At what strain along [001] under uniaxial stress does the density of MnCoPd3Pt3 (P-4m2) come to 14.31 g/cm³, within 0.01 g/cm³? The runs below, done with PET-OMat-S in UPET, answer this. I should say that runs are possible at -3.6, -2.4, -1.2 and 0 % and at nothing in between.

I started at -2.4 %, which gave 14.34 g/cm³. Up to now the value is too high. It is known that stretching a crystal usually lowers its density. Following that, the search moves on to 0 %, where the result is 14.28 g/cm³.

Going by a straight line through the last two points, the target should be reached near -1.2 %. The nearest available setting, -1.2 %, gave 14.31 g/cm³. That meets the target within the tolerance, so there was no need to go further. In all, the search used three runs.